Among 13 films that contain tin, one with a surface energy of 0.47 J/m² to within 0.07 J/m² is sought. Candidates are calculated one after another, using r2SCAN in VASP. For each candidate, the mean nearest-neighbour distance from earlier calculations is given in the following table.

```
candidate        crystal structure    film  mean nearest-neighbour distance (Å)
BaSn3(0001)               P6_3/mmc  10.8 Å                                 3.15
SnPb4Te5(11-20)               R-3m   4.5 Å                                 3.02
GeSn2N4(010)                P2_1/m   6.6 Å                                 1.88
Ge3Sn2C(11-20)                P3m1   7.9 Å                                 2.28
CdSnAs2(110)                 I-42d   6.5 Å                                 2.60
GeSnTeSe(11-20)                R3m   6.3 Å                                 2.64
Ge2SnN4(010)                P2_1/m   4.8 Å                                 1.83
ZnSnSb2(110)                 I-42d   6.7 Å                                 2.68
HfNiSn(110)           half-Heusler   6.5 Å                                 2.57
PdSn(100)                     Pnma   9.1 Å                                 2.68
ZnSn2O3(100)                  C2/m   4.4 Å                                 2.01
CuAgAu2Sn2(100)               Immm   6.0 Å                                 2.70
Mg2Sn(111)            antifluorite  15.6 Å                                 2.89
```

The selection relies on a trend seen in earlier results for films that contain tin: a larger mean nearest-neighbour distance mostly accompanies a lower surface energy.

The first candidate is Ge2SnN4(010), with a calculated surface energy of 2.05 J/m². Since the value exceeds the target, the search moves to a larger mean nearest-neighbour distance and takes CuAgAu2Sn2(100) (2.70 Å). Its result is 0.75 J/m². A linear estimate from the last two results puts the target near a mean nearest-neighbour distance of 2.89 Å. The nearest remaining candidate is Mg2Sn(111) (2.89 Å), which yields 0.51 J/m². The result agrees with the target of 0.47 J/m² within the tolerance, and this crystal is therefore the one that was sought.